The question in this section is which of 10 crystals of two elements has an elastic constant C12 of 165 GPa, to within 7 GPa. The elastic constant C12 was calculated one candidate at a time with PBEsol in Quantum ESPRESSO.

The table below lists the formation energy of each candidate, taken from earlier calculations.

```
candidate,formation energy (eV/atom)
MgSe (zinc blende),-1.2102
ScBi (rock salt),-0.7363
NbP (WC type),-1.0979
LiBr (rock salt),-1.6816
FeNi3 (Cu3Au type),-0.0892
TiH2 (fluorite),-0.6093
V3Si (Pm-3n),-0.5155
Al2Cd (CdI2 type),0.0760
TiNb2 (CdI2 type),0.0025
AgMo3 (P4/mmm),0.4203
```

In earlier results for crystals of two elements, the formation energy and the elastic constant C12 mostly rise together, with a higher formation energy going with a higher elastic constant C12, and this guided the choice.

The first candidate is LiBr, and its elastic constant C12 comes out as 17 GPa.

Since the result is too low, I moved to V3Si, whose formation energy is higher at -0.5155 eV/atom, and this gives 197 GPa.

Based on a straight line through the last two results, the formation energy needed is about -0.7228 eV/atom. The closest remaining candidate is ScBi (-0.7363 eV/atom), giving 22 GPa.

A linear estimate based on the last two results suggests a formation energy of about -0.5559 eV/atom. Of the remaining crystals, TiH2 (-0.6093 eV/atom) lies nearest to this, and its result is 165 GPa.

This lies close enough to the target of 165 GPa, so the search ended with this crystal after four runs.